To identify which of 14 crystals of 5 elements had a mean nearest-neighbour distance of 1.867 Å within 0.030 Å, the candidates were calculated individually with PBEsol in Quantum ESPRESSO. The following table gives the mean atomic mass of each candidate, which was known before the search began.

| candidate | structure | mean atomic mass (u) |
|---|---|---|
| BaNaZrBiO6 | F-43m | 55.7 |
| KSrNbBiO6 | F-43m | 52.5 |
| Cs2CdSeSO6 | R3m | 53.2 |
| SiGe2CN4O2 | P1 | 27.3 |
| AlGaIn2Sb3As | Amm2 | 95.8 |
| ZrHfW2N4O4 | P1 | 63.1 |
| Zr2HfTiNbN5 | Imm2 | 57.2 |
| K3TaNb2B2O12 | Amm2 | 34.9 |
| LiNbAlBiO6 | Pm | 43.2 |
| ZrHfTiNbSi4 | Pm | 65.4 |
| Zn6AlGa2BN8 | P1 | 37.9 |
| KCd2BO3F2 | R32 | 40.1 |
| Ti2NbVCr2N6 | P-3m1 | 35.6 |
| Li3AlGa2S3O3 | P1 | 27.6 |

Earlier results for crystals of 5 elements showed that those with a higher mean atomic mass mostly had a larger mean nearest-neighbour distance, and this guided the choice of candidates.

AlGaIn2Sb3As was calculated first, and its mean nearest-neighbour distance was found to be 2.627 Å. The value lay above the target, so the search moved to a lower mean atomic mass. For LiNbAlBiO6, with 43.2 u, the calculation gave 1.928 Å. A linear estimate based on the last two results gave a mean atomic mass of about 38.6 u. The candidate Zn6AlGa2BN8, with 37.9 u, was closest and resulted in 1.802 Å. A straight line through the last two results put the target at a mean atomic mass of about 40.6 u. Of the candidates left, KCd2BO3F2 came nearest, at 40.1 u, and it gave 1.879 Å. This crystal satisfied the requirement of 1.867 Å, and the search closed after four runs.